At what share of Al replaced by In does the lattice parameter c of ScAl3O6 (R3) reach 13.2662 Å, within 0.0600 Å? We answer this with PBEsol calculations in GPAW. We can carry out calculations at 0, 33.3, 66.7 and 100 %, and at no other settings.

The first run, at 66.7 %, gives 13.9835 Å.
The value lies above the target, so a second point at 0 % was calculated to fix the direction. It gives 13.2588 Å.
That meets the tolerance, and the search finishes after two runs.